**Fermi velocity of crystals of space group P3m1 that contain platinum: selection of a candidate**

This section searches 14 crystals of space group P3m1 that contain platinum for a Fermi velocity of 6.07 ×10⁵ m/s, with a tolerance of 0.20 ×10⁵ m/s. The Fermi velocity of each candidate is computed in turn with VASP at the PBEsol level. From earlier calculations, the volume per atom of each candidate is known. The values are given in the following table.

| candidate | volume per atom (Å³) |
|---|---|
| AlPtIr | 14.239 |
| NiPtRh2 | 13.308 |
| CoPdPt | 13.573 |
| FeNiPt2 | 13.272 |
| AlCoPt | 13.047 |
| AgPt | 15.625 |
| MnCoPt2 | 13.601 |
| NiPdPt | 13.539 |
| AlCuPt2 | 14.002 |
| Al2CuPt | 14.465 |
| PdPtSbAs | 18.914 |
| CoCuPt | 12.592 |
| PdPtSnSb | 20.089 |
| MnCuPt | 13.391 |

The choice was guided by earlier results for crystals of space group P3m1 that contain platinum, in which a larger volume per atom mostly comes with a higher Fermi velocity.

1. AlPtIr is calculated first. Its Fermi velocity is 7.11 ×10⁵ m/s.
2. Too high a value calls for a smaller volume per atom. The next candidate, AlCoPt with 13.047 Å³, gives 3.20 ×10⁵ m/s.
3. A straight line through the last two results puts the target at a volume per atom of about 13.922 Å³. Of the crystals left, AlCuPt2 comes nearest, at 14.002 Å³, and gives 6.16 ×10⁵ m/s.

This crystal is therefore the one that was looked for.